# Adjusting pressure to reach a chosen volume per atom in AlN (wurtzite)

This search looks for the pressure at which AlN (wurtzite) reaches a volume per atom of 9.81 Å³, within 0.03 Å³. I ran the calculations with r2SCAN+D4 in the unnamed plane-wave code. The available settings are limited to 0, 3, 6, 9 and 12 GPa, and I have no runs at any other value.

I began with a run at 0 GPa, which gave 10.32 Å³. So far the result is too high. It is known that pressure lowers the volume per atom. On that basis I continued with 6 GPa, which gave 10.05 Å³. From a straight line through the last two runs I expected the target near 11.3 GPa. The run at 12 GPa, the nearest setting, gave 9.81 Å³. The result lies within the tolerance of the target, so no further runs are needed.

The following table gives each run I performed, in the order in which it was done.

```
pressure (GPa)  volume per atom (Å³)
0                              10.32
6                              10.05
12                              9.81
```